Which biaxial strain in the (010) plane gives WMo3S8 (Pmm2) the wanted band gap

Finding the biaxial strain in the (010) plane at which the band gap of WMo3S8 (Pmm2) is 0.842 eV, within 0.010 eV, took several rev-vdW-DF2 calculations in Quantum ESPRESSO, which I describe below. Runs are possible only at 0, +1, +2 and +3 %, so that is the set of settings to choose from.

The first setting was +1 %, with a result of 0.811 eV.
This was below the target, but with only one run I could not tell which direction to take, so I tried 0 % next and got 0.844 eV.
Since this lies within the tolerance, the search was complete after two runs.